Question: at which shear strain between [100] and [010] does the minimum direct gap of PtI2 (P2_1/c) reach 2.417 eV, within 0.004 eV? I answer it with PBE0@PBE calculations in GPAW. The structures were relaxed beforehand with rev-vdW-DF2, not with the method used here. I can only run the calculations at 0, +1.5, +3 and +4.5 %.

At 0 % the first run gives 2.431 eV.

Result of the first run too high, and that run used the extreme setting at its end of the range. So I can only move one way. +1.5 % gives 2.419 eV.

Close enough to 2.417 eV. I stop the search after two runs.